Calculations with rev-vdW-DF2 in VASP 6.6.1 are made one candidate at a time to find which of 10 crystals that contain magnesium has a band gap of 2.2 eV, within 0.1 eV.

For each candidate, the formation energy from previous calculations is given in the table below.

| candidate | structure | formation energy (eV/atom) |
|---|---|---|
| MgSnS3 | R3m | −0.771 |
| MgGe2Sn3O6 | P4mm | −1.520 |
| MgZrO3 | P4mm | −2.993 |
| MgP2H8 | P-3m1 | 0.434 |
| Y2MgS4 | spinel | −2.072 |
| MgCdS2 | P-6m2 | −0.866 |
| MgSn5Se6 | P4mm | −0.420 |
| MgSn5S6 | P4mm | −0.582 |
| MgSn5O6 | P4mm | −1.609 |
| MgSnP2S6 | C2 | −0.645 |

Earlier results for crystals that contain magnesium show that a higher formation energy mostly comes with a smaller band gap. This trend guides the choice of candidates.

For MgSn5Se6, the first candidate, the band gap comes out as 0.0 eV.

This is below the target, so the next candidate has a lower formation energy: MgZrO3, with a formation energy of −2.993 eV/atom. It gives 2.2 eV.

The search ends here, since this crystal meets the target within the tolerance.